## Finding the biaxial strain in the (001) plane that gives VWMo2S8 (Pmm2) a target density

At which biaxial strain in the (001) plane does the density of VWMo2S8 (Pmm2) come to 5.36 g/cm³, within 0.02 g/cm³? To answer this, GFN1-xTB calculations are run in tblite at several settings. Only the settings 0, +1.5, +3 and +4.5 % can be computed.

Starting at 0 %, the calculation returns 5.63 g/cm³. The current result is too high. Since stretching a crystal usually lowers its density, the next setting is chosen on the side that corrects this, which is +1.5 %. It gives 5.49 g/cm³. The last two results define a straight line that reaches the target at about +2.9 %. Since the closest setting available is +3 %, the next run uses it and gives 5.35 g/cm³. The search is complete after three runs, because this value is within the tolerance.